The aim was to find the thickness of a film with (100) faces at which the density of states near the Fermi level of Ti4MoN5 (C2/m) reached 0.377 states/eV per atom, within 0.010 states/eV per atom. Calculations with PBEsol in the unnamed code were used to answer this. Calculations could be carried out only at 4.3, 8.6, 12.9 and 17.2 Å.

A first calculation was made at 4.3 Å. The result was 0.671 states/eV per atom. A value that was too high came from the first run, which had used the setting at the end of the range. The search therefore continued with 12.9 Å on the only side left, and this run gave 0.426 states/eV per atom. Continuing in the same direction, the next run was made at 17.2 Å. The result was 0.383 states/eV per atom. The tolerance was met at this point, and the search ended.